## Finding the biaxial strain in the (001) plane that gives GeSn (zinc blende) a chosen mean nearest-neighbour distance

We want the biaxial strain in the (001) plane that brings the mean nearest-neighbour distance of GeSn (zinc blende) to 2.5899 Å, to within 0.0030 Å. Calculations with LDA in CP2K 2026.2 are used to find it. Runs are limited to -3, -1.5, 0, +1.5 and +3 %, and no other setting can be chosen.

Our first setting is 0 %. The result is 2.6060 Å.

The current value is too high. Since stretching a crystal usually moves its atoms apart, the next setting has to lie on the side that corrects this, which is -3 %. It gives 2.5761 Å.

A straight line through the last two runs reaches the target at about -1.6 %. The nearest setting available is -1.5 %, which gives 2.5909 Å.

This meets the target within the tolerance, and the search is complete after three runs.